The target is a Young's modulus of 279.59 GPa, within 10.00 GPa, among 10 crystals of space group R-3m. Each candidate's Young's modulus is calculated in turn with PET-MAD-S 1.6 in UPET.

Earlier calculations already give the mean nearest-neighbour distance of every candidate. They are listed below.

| candidate | mean nearest-neighbour distance (Å) |
|---|---|
| CsRbH2 | 3.0455 |
| Pb6As3P | 2.9540 |
| MoSn3S8 | 2.4955 |
| CsLuF4 | 2.3159 |
| Al2CS | 2.1999 |
| YHfC2 | 2.3865 |
| TiVGe2 | 2.5101 |
| Na3Li2F5 | 2.1613 |
| Ac4LiHgGe2 | 3.3622 |
| Cs2SnBr3Cl3 | 2.7934 |

Earlier results for crystals of space group R-3m point to a rule that holds for most of them: a larger mean nearest-neighbour distance goes with a lower Young's modulus. The candidates were picked on that basis.

1. First candidate: Pb6As3P, giving 12.49 GPa.
2. The value is too low, so a smaller mean nearest-neighbour distance is needed. Al2CS, at 2.1999 Å, gives 276.27 GPa.

This crystal is the one being sought, so the search ends after two runs.